Among 8 crystals that contain indium, we look for one whose effective electron mass comes to 0.47 mₑ, allowing 0.01 mₑ either way. We calculate the effective electron mass with TM in VASP 6.6.1, one crystal at a time.

The table below lists the minimum direct gap of each candidate, known from earlier calculations.

| candidate | minimum direct gap (eV) |
|---|---|
| MgZrInIr (F-43m) | 1.371 |
| LiInS2 (I-42d) | 2.428 |
| LiInO2 (R-3m) | 2.603 |
| LiInS2 (R-3m) | 2.105 |
| In2Se2S (Cm) | 0.507 |
| YSc2InN4 (Cmmm) | 0.826 |
| ScIn2N3 (Immm) | 1.348 |
| InSiCN (P3m1) | 1.584 |

Earlier results for crystals that contain indium show that those with a larger minimum direct gap mostly have a larger effective electron mass as well. We can use this to guide our choice among the candidates.

1. Our first choice is YSc2InN4, and the calculation gives 0.30 mₑ.
2. Too low. So the next pick has a larger minimum direct gap. ScIn2N3, with 1.348 eV, gives 0.13 mₑ.
3. The result for ScIn2N3 moved away from the target, against the rule of thumb. So the minimum direct gap is not all that matters here. We continue the search. Since the value is too low, a crystal with a larger minimum direct gap is chosen next. This is LiInS2 (R-3m), with 2.105 eV, and it gives 0.47 mₑ.

Because this result is within the tolerance, this crystal is the one we were looking for.